At which thickness of a film with (11-20) faces does the ionisation energy of InBPN (P3m1) reach 4.71 eV? A deviation of 0.02 eV is allowed. The runs use r2SCAN in the unnamed plane-wave code. The settings at which a calculation may be performed are restricted to 5.1, 6.8, 8.4 and 10.1 Å.

Start at 8.4 Å. The result is 4.94 eV. Too high so far. One point cannot show the trend. The next run is at 6.8 Å, and it gives 4.97 eV. The last change moved away from the target. The next run goes the other way, to 10.1 Å. It yields 4.71 eV. This result is within the tolerance. In total the search used three runs.